# Selecting a crystal by electron affinity from films that contain tin

An electron affinity of 5.270 eV, within 0.070 eV, is the target for a search among 11 films that contain tin. The calculations use r2SCAN in VASP, one candidate after another.

The table gives the mean nearest-neighbour distance of the candidates, known from earlier calculations.

```
candidate	crystal structure	film	mean nearest-neighbour distance (Å)
HfSnS4(110)	Imma	10.3 Å	2.4471
Rb2SnCl6(111)	Fm-3m	11.7 Å	2.6818
Sn2Pb3S5(010)	C2/m	11.7 Å	2.6266
ZnSnSb2(110)	I-42d	4.5 Å	2.6666
GeSnO4(100)	P-42_1m	6.9 Å	1.8845
Sn2Pb3Se4S(11-20)	R3m	6.4 Å	2.6899
Sn4PbSe5(100)	I4/mmm	8.5 Å	2.7850
Ge3Sn2Te4Se(11-20)	R3m	4.3 Å	2.7534
HfSnO4(010)	P2_1/c	7.2 Å	1.9983
SnPbTe2(110)	P4/mmm	9.6 Å	3.1151
SnPb2Te2Se(11-20)	P-3m1	8.9 Å	2.9170
```

The search is guided by a trend seen in earlier results for films that contain tin: where the mean nearest-neighbour distance is larger, the electron affinity is mostly smaller. For the first candidate, Sn2Pb3Se4S(11-20), the electron affinity comes out as 3.864 eV. The result is too low. A crystal with a smaller mean nearest-neighbour distance follows, GeSnO4(100) at 1.8845 Å, and gives 6.018 eV. To lower the result, a crystal with a larger mean nearest-neighbour distance is taken: HfSnS4(110) (2.4471 Å). Its result is 5.026 eV. The value is too low. With a smaller mean nearest-neighbour distance of 1.9983 Å, HfSnO4(010) is next and gives 5.150 eV. After four runs, no crystal has been found. The results and the guiding rule place the mean nearest-neighbour distance of the wanted crystal between 1.8845 Å and 1.9983 Å. None of the remaining candidates has a mean nearest-neighbour distance in this interval. The nearest value, 5.150 eV, belongs to HfSnO4(010).